It was to be determined which of 10 crystals of space group P6_3mc has a maximum zone-centre phonon frequency without LO shift of 634.4 cm⁻¹ within 20.0 cm⁻¹. Candidates were calculated one after the other using GPAW 26.7.0 at the r2SCAN level.

The following table lists the candidates together with their known mean atomic mass.

| candidate | mean atomic mass (u) |
|---|---|
| GeC | 42 |
| ZnHgSe2 | 106 |
| Hg2SeS | 128 |
| ZnCdSe2 | 84 |
| Ge3C | 57 |
| Hg2TeS | 140 |
| ZnHgS2 | 83 |
| SiGe | 50 |
| ZnTe | 96 |
| ZnPbSe2 | 108 |

Among crystals of space group P6_3mc, a higher mean atomic mass has mostly been found together with a lower maximum zone-centre phonon frequency without LO shift in earlier results. The choice of the next candidate is guided by this. The calculations began with ZnCdSe2, whose maximum zone-centre phonon frequency without LO shift came out as 233.0 cm⁻¹. Since the last result was too low, a candidate with a lower mean atomic mass was taken. For GeC (42 u), 798.3 cm⁻¹ was obtained. A linear estimate from the last two results placed the target at a mean atomic mass of about 54 u. The nearest candidate left was Ge3C (57 u), which gave 641.3 cm⁻¹. The value of 641.3 cm⁻¹ for Ge3C satisfies the target of 634.4 cm⁻¹. This concluded the search after three runs.